La2Co3 (Cmce): volume per atom as controlled by biaxial strain in the (001) plane

Target: a volume per atom of 18.223 Å³ ± 0.009 Å³ for La2Co3 (Cmce). The setting varied is biaxial strain in the (001) plane, and each run is a PBEsol calculation in Quantum ESPRESSO. The available settings are limited to -2, -1, 0, +1 and +2 %.

At +2 %, the starting point, the result is 18.242 Å³. The current value is too high, and stretching a crystal usually gives it more volume. The search therefore continued with 0 %, which produced 18.195 Å³. From a linear estimate the target should lie at roughly +1.2 %. The run is made at +1 %, the closest available setting, and returns 18.220 Å³. As this is close enough to the target of 18.223 Å³, no further runs were needed.

Each run mentioned above appears in the table that follows, listed in the order in which it was carried out.

| strain (%) | volume per atom (Å³) |
|---|---|
| 2 | 18.242 |
| 0 | 18.195 |
| 1 | 18.220 |